Finding the biaxial strain in the (001) plane at which Ti2Ni2Si3Ge (Pm) reaches a target density

At what biaxial strain in the (001) plane does Ti2Ni2Si3Ge (Pm) reach a density of 5.274 g/cm³, within 0.009 g/cm³? Calculations with PBE in Quantum ESPRESSO 7.5 can answer that, as follows. Runs can be set up at 0, +1, +2 and +3 %, but not at any setting other than these.

At 0 % the result is 5.445 g/cm³.

So far the result is too high, and because stretching a crystal usually lowers its density, the search moves to +2 %. That run gives 5.327 g/cm³.

Fitting a straight line to the last two runs gives roughly +2.9 %. Taking the nearest available setting, +3 %, the result is 5.271 g/cm³.

That is within tolerance of the target, so the search stops here.

Here are all the runs described above, in the order they were made:

```
strain (%)  density (g/cm³)
0                     5.445
2                     5.327
3                     5.271
```